### Adjusting biaxial strain in the (0001) plane to reach a chosen mean nearest-neighbour distance in NbWSiC (R3m)

Goal for NbWSiC (R3m): find the biaxial strain in the (0001) plane that gives a mean nearest-neighbour distance of 2.2722 Å, to within 0.0009 Å. Runs are done in GPAW at the r2SCAN level. The available settings are 0, +1.2, +2.4 and +3.6 %, and no others can be run.

The first setting tried is +3.6 %, which gives 2.2855 Å.
Current value too high. As stretching a crystal usually moves its atoms apart, +1.2 % is the setting to try now. It gives 2.2718 Å.
That is within the tolerance of the target, so the search stops here.